Screening crystals that contain indium for a target band gap

I have 13 crystals that contain indium to choose from, and I want one with a band gap of 1.1 eV within 0.1 eV. I compute the band gap for one candidate at a time, with r2SCAN in GPAW. Before these calculations, the structures had been relaxed with PBEsol. The mean atomic mass of each candidate is already known and is listed below.

```
candidate    structure  mean atomic mass (u)
AlGa3In2As6         Cm                    76
LiIn2AuSe4         I-4                    94
InAlN2          P4/mmm                    42
CaIn2Se4           I-4                    84
GaInCu2Se4         I-4                    78
GaInO3             R3m                    47
In2Ge2O7          C2/m                    44
In3Bi            Fm-3m                   138
In4AsN3          P-43m                    72
In4SbAs3          Amm2                   101
Ga4InAs4P          I-4                    72
InBN2             P3m1                    38
InHg              R-3m                   158
```

Among crystals that contain indium, earlier results show that a higher mean atomic mass mostly goes with a smaller band gap. I let this guide which candidate to try.

First I calculated GaInO3, and the band gap is 0.9 eV.

Since the result is too low, I moved to InBN2, whose mean atomic mass is lower at 38 u. The result is 1.1 eV.

This is the crystal I was looking for, so the search ends after two runs.